**Finding the biaxial strain in the (001) plane that gives Si2GeO6 (C2) a chosen in-plane stress**

The question here is at which biaxial strain in the (001) plane the in-plane stress of Si2GeO6 (C2) reaches −1.845 GPa, within 0.200 GPa. I answered it with rigid-ion Morse calculations in LAMMPS 22 Jul 2025. Results can be computed for -2.4, -1.2, +1.2 and +2.4 %, but not for any other setting.

At +1.2 %, the first run gives 0.890 GPa. So far the result is too high. Since more stretching needs more tensile stress, the next setting should be −2.4 %. The run with −2.4 % gives −1.935 GPa. This is within the tolerance. The search is complete. Between the runs, an interpolation puts exactly −1.845 GPa at about −2.29 %.